**Target minimum direct gap for ZnSnO3 (R3c): a scan over biaxial strain in the (0001) plane**

The aim is to find the biaxial strain in the (0001) plane at which the minimum direct gap of ZnSnO3 (R3c) reaches 1.178 eV, within 0.005 eV. Calculations with PBE in Quantum ESPRESSO 7.5 answer this. Runs were possible only at the settings -3.6, -2.4, -1.2 and 0 %.

Run one is at −2.4 %, with a result of 1.166 eV. The value falls short of the target. A second run at −1.2 % is needed to find the direction. It yields 1.134 eV.

The result moved away from the target. We switch to −3.6 %, on the opposite side. This gives 1.178 eV. This is close enough to the target value of 1.178 eV. The search therefore ends.